Identification of a crystal with a prescribed heat capacity at 300 K among crystals that contain selenium

Which of 13 crystals that contain selenium has a heat capacity at 300 K of 25.5 J/(K·mol of atoms), to within 0.1 J/(K·mol of atoms), is determined by calculating one candidate after another with PBEsol in VASP 6.6.1.

Earlier calculations provide the mean nearest-neighbour distance of every candidate, as summarised in the table below.

| candidate | structure | mean nearest-neighbour distance (Å) |
|---|---|---|
| MgZnSe2 | Cm | 2.48 |
| La3YSe4 | Pm-3m | 2.97 |
| Rb2Se | antifluorite | 3.44 |
| ZrSiSe | P4/nmm | 2.68 |
| Zn2SeO | P-4m2 | 2.13 |
| AlInCdSe4 | I-4 | 2.47 |
| Sr4SeS3 | Pm-3m | 3.02 |
| Hg4Te3Se | P-43m | 2.74 |
| Sr2TeSe | P4/mmm | 3.21 |
| Zn4Se3S | P-43m | 2.38 |
| MgZn2Se3 | I-4m2 | 2.47 |
| Zn3CdSe4 | P-43m | 2.47 |
| MgCdSe2 | P3m1 | 2.59 |

Candidates were chosen with reference to earlier results for crystals that contain selenium, which show that a larger mean nearest-neighbour distance mostly goes with a higher heat capacity at 300 K. For MgZn2Se3, the first candidate, the heat capacity at 300 K is calculated to be 23.5 J/(K·mol of atoms). Since the value is too low, the search moves to a larger mean nearest-neighbour distance. For Sr2TeSe, with 3.21 Å, 24.9 J/(K·mol of atoms) is obtained. A crystal with a larger mean nearest-neighbour distance is required because the result lies below the target. Rb2Se, with a mean nearest-neighbour distance of 3.44 Å, is calculated next and gives 25.5 J/(K·mol of atoms). This crystal is thus the one sought, and no further candidates were calculated. In total, three runs were made.